Task: among 10 crystals that contain tin, find one whose Debye temperature is 243 K, within 8 K. Candidates are computed one after another. We use PET-OMAD-S in UPET. The mean nearest-neighbour distance of every candidate is known from earlier calculations. It is shown below.

```json
[
  {"candidate": "SiSn2Pb5", "structure": "R3m", "mean nearest-neighbour distance (Å)": 2.817},
  {"candidate": "Cu2GeSnP4", "structure": "I-4", "mean nearest-neighbour distance (Å)": 2.287},
  {"candidate": "GeSn2C", "structure": "P-4m2", "mean nearest-neighbour distance (Å)": 2.345},
  {"candidate": "MgNi2Sn", "structure": "Heusler", "mean nearest-neighbour distance (Å)": 2.638},
  {"candidate": "GeSnO3", "structure": "cubic perovskite", "mean nearest-neighbour distance (Å)": 2.171},
  {"candidate": "GeSn3Pb3", "structure": "Cm", "mean nearest-neighbour distance (Å)": 2.793},
  {"candidate": "Sn6Te5Se", "structure": "P2/m", "mean nearest-neighbour distance (Å)": 3.083},
  {"candidate": "Ge2SnTe2Se", "structure": "P3m1", "mean nearest-neighbour distance (Å)": 2.849},
  {"candidate": "LuZnSn", "structure": "half-Heusler", "mean nearest-neighbour distance (Å)": 2.797},
  {"candidate": "Cu2AgSn", "structure": "Pmn2_1", "mean nearest-neighbour distance (Å)": 2.699}
]
```

For crystals that contain tin, mean nearest-neighbour distances and Debye temperatures mostly move in opposite directions in earlier results. So a larger mean nearest-neighbour distance points to a lower Debye temperature. The choice follows this rule.

1. The search begins with GeSn2C. It gives 261 K.
2. The value is too high. We choose MgNi2Sn, whose mean nearest-neighbour distance is larger, at 2.638 Å. It returns 350 K.
3. This result of MgNi2Sn runs against the guide. So the mean nearest-neighbour distance is not the only thing that counts. We go on with the search. To bring the value down, a candidate with a larger mean nearest-neighbour distance is needed. Ge2SnTe2Se, whose mean nearest-neighbour distance is 2.849 Å, gives 223 K.
4. The last two results define a straight line. It reaches the target at a mean nearest-neighbour distance of roughly 2.816 Å. The nearest candidate left is SiSn2Pb5, at 2.817 Å, which gives 127 K.
5. SiSn2Pb5 breaks the rule of thumb. Its result moved away from the target. The mean nearest-neighbour distance does not settle the matter alone. We keep searching. We are below the target. We therefore move to a smaller mean nearest-neighbour distance. The candidate Cu2AgSn has 2.699 Å and gives 248 K.

This matches the target of 243 K. The crystal sought is found after five runs.